Finding the thickness of a hydrogen-capped film with (110) faces that gives SnC (zinc blende) a chosen electron affinity

Calculations with HSE06@PBE in GPAW 26.7.0 are used to find the thickness of a hydrogen-capped film with (110) faces at which SnC (zinc blende) has an electron affinity of 2.092 eV. A deviation of up to 0.008 eV is accepted. Before these calculations, the structures had been relaxed with PBEsol. Runs can only be done at 5.3, 7.1, 8.9 and 10.7 Å.

The search starts at 7.1 Å. The result is 2.114 eV. Too high so far. To learn the direction, a second run is made at 8.9 Å, giving 2.433 eV. The value moved in the wrong direction. A run on the opposite side, at 5.3 Å, gives 2.093 eV. This result is close enough to the target, so no further run is needed.